### Candidates from crystals that contain germanium for a given minimum direct gap

Target: a minimum direct gap of 2.5 eV, within 0.1 eV, for one of 11 crystals that contain germanium. Calculations are done one at a time with HSE06 in VASP. Structures used here were first relaxed at the PBE level. Known mean atomic masses of the candidates:

```
candidate	structure	mean atomic mass (u)
Mg2Ge	antifluorite	40
GeSn2Te2Se	P3m1	107
GePb4Te2Se3	Cm	139
HfTi2GeO8	P422	40
GeO2	P4_2/mnm	35
In2SiGeO7	Cm	40
ZrTiGe2O6	Amm2	38
Si2GePbN4O2	P1	42
SiGeO4	P-42_1m	27
Sc2ZrGeO7	Cmc2_1	33
GePbCO6	P2	43
```

For crystals that contain germanium, earlier results link a higher mean atomic mass with a smaller minimum direct gap in most cases. Candidates are picked with this in mind.

First candidate: Mg2Ge, with a minimum direct gap of 1.6 eV. To bring the value up, Sc2ZrGeO7 is chosen (mean atomic mass 33 u, lower). Result: 3.5 eV. On a linear estimate, the required mean atomic mass is about 37 u. The nearest remaining crystal, ZrTiGe2O6 with 38 u, gives 2.6 eV. That matches. Search done after three runs.